I look among 15 crystals that contain gallium for one with a maximum zone-centre phonon frequency without LO shift of 281 cm⁻¹ within 8 cm⁻¹, calculating each candidate in turn with PBE+D3(BJ) in GPAW 26.7.0.

Below, the candidates are listed with their known mean atomic mass.

\begin{tabular}{lr}
\hline
candidate & mean atomic mass (u) \\
\hline
GaTe (R3m) & 98.66 \\
GaTe (P-6m2) & 98.66 \\
GaInAs2 (R3m) & 83.60 \\
Ga3InS4 (P3m1) & 56.53 \\
GaInSe2 (R3m) & 85.62 \\
GaInTe2 (P-3m1) & 109.94 \\
GaS (P6\_3/mmc) & 50.89 \\
GaAlSb2 (P-4m2) & 85.06 \\
GaInS2 (R3m) & 62.17 \\
GaInTe2 (R3m) & 109.94 \\
GaP (R-3m) & 50.35 \\
GaInS2 (P-6m2) & 62.17 \\
Ga4TeSeS2 (P3m1) & 68.70 \\
GaS (R3m) & 50.89 \\
GaAlP2 (P-4m2) & 39.66 \\
\hline
\end{tabular}

For crystals that contain gallium, a higher mean atomic mass has mostly gone with a lower maximum zone-centre phonon frequency without LO shift in earlier results, and this guided my choice.

The first candidate is GaAlP2, with a maximum zone-centre phonon frequency without LO shift of 441 cm⁻¹. To bring the value down, I pick GaTe (R3m), with a higher mean atomic mass (98.66 u), and get 286 cm⁻¹. After two runs, GaTe (R3m) reaches the target with 286 cm⁻¹.